At which share of Ge replaced by Si does the formation energy of LiFe6Ge4 (R-3m) reach -0.2759 eV/atom, to within 0.0100 eV/atom? Calculations with PBEsol in VASP answer the question. The available runs cover 0, 25, 50, 75 and 100 % and nothing in between.

At 75 %, the first calculation yields -0.3785 eV/atom. This falls short of the target, but with only one result the direction is unclear. A second run at 50 % gives -0.3201 eV/atom.

A linear estimate based on the last two runs lands at about 31 %, so the next run uses 25 %, the nearest available setting. It gives -0.2801 eV/atom. The value meets the target of -0.2759 eV/atom within the tolerance. The search is complete after three runs.

For reference, the runs appear below in the sequence in which they were made.

```json
[
  {"share replaced (%)": 75, "formation energy (eV/atom)": -0.3785},
  {"share replaced (%)": 50, "formation energy (eV/atom)": -0.3201},
  {"share replaced (%)": 25, "formation energy (eV/atom)": -0.2801}
]
```